### Which of the films that contain oxygen has the wanted ionisation energy

Out of 11 films that contain oxygen, we want the one with an ionisation energy of 8.38 eV, within 0.10 eV. Calculations use PBE0@PBE in GPAW and treat one candidate at a time. The structures used here were not relaxed with the same method: they had been relaxed with r2SCAN beforehand. Earlier calculations give the band gap of each candidate, as listed in the table below.

| candidate | crystal structure | film | band gap (eV) |
|---|---|---|---|
| CsClO4(001) | F-43m | 8.1 Å | 8.1 |
| Al2Si2O7(001) | C2/c | 8.8 Å | 7.2 |
| Al2SiGeO7(010) | Cm | 3.9 Å | 3.8 |
| TaNO(001) | P2_1/c | 7.7 Å | 3.9 |
| MgGeO2(001) | Pnma | 15.1 Å | 3.0 |
| In2O3(010) | Pbcn | 11.0 Å | 2.3 |
| InHO2(100) | Pmn2_1 | 6.7 Å | 4.1 |
| Cd2Sn3O8(100) | C2/m | 10.6 Å | 4.0 |
| YNbO4(001) | P2/c | 7.9 Å | 6.4 |
| MgSb2O6(100) | P4_2/mnm | 7.1 Å | 4.3 |
| NaIO4(001) | I4_1/a | 8.8 Å | 5.2 |

Previous results for films that contain oxygen indicate that the ionisation energy is mostly higher when the band gap is larger. That helps us choose among the candidates. The first candidate is MgSb2O6(100), and its ionisation energy comes out as 9.89 eV. The value exceeds the target, so In2O3(010), with a smaller band gap of 2.3 eV, comes next and gives 8.05 eV. A linear estimate from the last two points suggests a band gap near 2.7 eV. The closest remaining candidate is MgGeO2(001), at 3.0 eV, which gives 6.10 eV. This is a step in the wrong direction: MgGeO2(001) moved away from the target even though the band gap suggested otherwise. We carry on. With the value too low, the next choice is Cd2Sn3O8(100), which has a larger band gap of 4.0 eV and gives 7.99 eV. Drawing a straight line through the last two results, we expect the target at a band gap of roughly 4.2 eV. We take InHO2(100) (4.1 eV) and obtain 8.39 eV. This crystal matches the target of 8.38 eV, and the search ends after five runs.